**Matching a required shear modulus within a set of crystals that contain antimony**

Among 15 crystals that contain antimony, one is sought whose shear modulus equals 132.0 GPa within 2.0 GPa. The candidates are calculated one after the other with PBEsol in VASP.

The table below lists the mean nearest-neighbour distance of each candidate, as obtained in earlier calculations.

| candidate | mean nearest-neighbour distance (Å) |
|---|---|
| Mg6Sb3As (R-3m) | 2.732 |
| MgSiSbN (P3m1) | 2.042 |
| Al3SbAs2 (Cmcm) | 2.620 |
| Ga2InSbAs2 (I-4m2) | 2.540 |
| AlGa3Sb3As (R3m) | 2.578 |
| Ga2In2Sb3As (Pmm2) | 2.623 |
| Al2Ga2Sb3As (P-4m2) | 2.597 |
| Al4SbAs3 (P3m1) | 2.487 |
| SbO2 (fluorite) | 2.268 |
| Al2In2Sb3As (Cmm2) | 2.616 |
| GeSb2Te2Se2 (R-3m) | 2.875 |
| Mg3SbH3 (Pm-3m) | 2.605 |
| Cs5Sr2Sb3 (I4/mmm) | 3.678 |
| B4SbP3 (P-43m) | 2.016 |
| LiCdSb (P6_3mc) | 2.877 |

The choice is guided by earlier results for crystals that contain antimony: where the mean nearest-neighbour distance is larger, the shear modulus mostly takes a smaller value. The search begins with Ga2In2Sb3As. Its shear modulus is calculated to be 25.5 GPa. As the value falls short of the target, the next candidate should have a smaller mean nearest-neighbour distance. This is B4SbP3, at 2.016 Å, which gives 132.1 GPa. The search is thus complete: this crystal meets the requirement within the tolerance.